At which pressure does the lattice parameter a of BeS (zinc blende) come to 4.71 Å, within 0.01 Å? This is determined here with PBEsol calculations carried out in VASP 6.6.1. Runs can be carried out only at 0, 3, 6, 9 and 12 GPa, so the answer has to be found among these settings.

Starting at 12 GPa, the calculation returns 4.68 Å. Pressure usually shortens the lattice parameters, as is known from physics. With the current value too low, this fixes the side on which the next setting lies, and 9 GPa was therefore run. Its result was 4.71 Å. This result lies close enough to the target, so no further runs are needed.